### Selection of a crystal by density from crystals of space group P-6m2

We sought, among 11 crystals of space group P-6m2, a crystal with a density of 13.3 g/cm³ to within 0.4 g/cm³. Candidates were calculated one after another with MACE-MPA-0 using MACE 0.3.16. The mean atomic mass of each candidate is already known and is listed below.

```
candidate  mean atomic mass (u)
SrPt2PbO6                  78.1
TiNb4C2N3                  48.6
TaPt4Ge                   172.3
RhRu5                     101.4
Sc2ZnPbO6                  45.8
GaInBi2S6                  79.5
Sc2ZnGeO6                  32.4
Sc2ZnSnO6                  37.0
In4Ni7Au                   88.9
Ca2SeS                     47.8
TaAlW                     130.6
```

Earlier results for crystals of space group P-6m2 show that those with a higher mean atomic mass mostly have a higher density. This trend was used to guide the choice among the candidates. We began with GaInBi2S6, for which the density is 5.2 g/cm³. With the value below the target, the search moved to TaPt4Ge, a crystal with a higher mean atomic mass (172.3 u), which gives 17.7 g/cm³. Fitting a straight line to the last two points, the target corresponds to a mean atomic mass near 139.6 u. TaAlW, at 130.6 u, is the nearest candidate left and yields 13.4 g/cm³. This crystal thus satisfies the target of 13.3 g/cm³ within the tolerance and is the one sought.